We asked at which pressure the mean nearest-neighbour distance of CaMgTe2Se8 (I-4) reaches 2.69 Å, to within 0.01 Å, and answered this with PBEsol calculations in SIESTA 5.4.2. The setting can take only the values 0, 2, 4 and 8 GPa, and no other values were available for the calculations.

We started at 0 GPa, which gives 2.74 Å.

At this point the value is too high. It is known that pressure usually brings the atoms closer together. Following this, we chose 4 GPa, which gives 2.69 Å. The result falls within the tolerance, which completes the search after two runs.